Task: which of 8 films with (11-20) faces has an ionisation energy of 5.455 eV, within 0.040 eV? We calculate the ionisation energy with r2SCAN in the unnamed plane-wave code, one candidate at a time. The crystal structures were relaxed beforehand with another method, PBEsol. The table below shows the band gap for each candidate. These values come from earlier calculations.

| candidate | crystal structure | film | band gap (eV) |
|---|---|---|---|
| ZnHg4Te4Se(11-20) | R3m | 4.5 Å | 1.67 |
| Zn3CdO4(11-20) | P3m1 | 6.6 Å | 1.48 |
| MgZnO2(11-20) | P3m1 | 4.9 Å | 2.60 |
| Ga3AlAs4(11-20) | R3m | 4.0 Å | 1.92 |
| GaIn2Sb3(11-20) | P3m1 | 9.0 Å | 0.90 |
| ZnS(11-20) | R3m | 5.7 Å | 3.13 |
| AlInSbP(11-20) | R3m | 6.3 Å | 0.29 |
| AlB2AsP2(11-20) | P3m1 | 6.7 Å | 0.52 |

Which candidate comes next? For films with (11-20) faces, earlier results help. A larger band gap there mostly means a higher ionisation energy.

The first candidate is ZnHg4Te4Se(11-20). The calculation gives 5.295 eV. This falls short. We try MgZnO2(11-20), with a larger band gap of 2.60 eV. It gives 5.777 eV. A straight line through the last two results reaches the target at a band gap of about 1.98 eV. The nearest remaining candidate is Ga3AlAs4(11-20), with 1.92 eV. We get 5.551 eV. The target was 5.455 eV. Based on the results and the rule behind the search, the band gap of the wanted crystal should lie between 1.67 eV and 1.92 eV. No candidate left to try has a band gap there. The nearest value came from Ga3AlAs4(11-20): 5.551 eV.